Screening crystals of space group R3 for a wanted minimum direct gap

The aim is to find which of 11 crystals of space group R3 has a minimum direct gap of 4.863 eV, within 0.200 eV. The minimum direct gap is calculated for one candidate at a time with HSEsol in VASP. All structures used here had first been relaxed with r2SCAN.

The following table gives the known mean atomic mass of each candidate.

| candidate | mean atomic mass (u) |
|---|---|
| Sc2GaInS6 | 46.68 |
| NaTi2BiO6 | 42.37 |
| Mg2TiGeO6 | 26.51 |
| Mg2GeSnO6 | 33.59 |
| BaTiFe2O6 | 39.29 |
| GaIn3S6 | 60.65 |
| Mg2HfGeO6 | 39.57 |
| Mg2SiGeO6 | 24.53 |
| TiCd2SnO6 | 48.74 |
| Sc2GaInSe6 | 74.83 |
| Sc2GaInO6 | 37.04 |

Among crystals of space group R3, a higher mean atomic mass has mostly come with a smaller minimum direct gap in earlier results. The search used this to decide which candidate to try.

The first calculation, for NaTi2BiO6, gives 3.993 eV. Since the value is too low, the next candidate is Mg2GeSnO6, with a lower mean atomic mass of 33.59 u. Its result is 4.338 eV. The value lies below the target. The next candidate, Mg2TiGeO6, has a lower mean atomic mass of 26.51 u and gives 4.788 eV. This crystal meets the target within the tolerance, which ended the search after three runs.